This search goes through 8 crystals of space group R3 that contain oxygen to find one with a minimum direct gap of 3.71 eV within 0.06 eV. The calculations use PBE+U in SIESTA 5.4.2, one crystal at a time. Before these calculations, all structures were relaxed with PBE. For all candidates, the mean atomic mass is known in advance. The values are as follows.

```
candidate  mean atomic mass (u)
MgTi2GeO6                 28.87
TiZn2GeO6                 34.73
Mg2TiGeO6                 26.51
MgGeSn2O6                 43.03
MgSi2GeO6                 24.91
TiCd2GeO6                 44.13
Zn2GeSnO6                 41.81
MgTi2ZnO6                 28.14
```

For crystals of space group R3 that contain oxygen, previous results indicate that the minimum direct gap is mostly smaller where the mean atomic mass is higher. This trend is used to choose candidates.

A first calculation, for MgGeSn2O6, yields 2.10 eV.

The result lies below the target. We therefore move to a lower mean atomic mass and calculate Mg2TiGeO6 (26.51 u), which yields 3.60 eV.

Following a straight line through the last two results, the target should lie near a mean atomic mass of 25.30 u. The closest remaining candidate, MgSi2GeO6 at 24.91 u, gives 3.66 eV.

This is within the tolerance: MgSi2GeO6 has a value of 3.66 eV.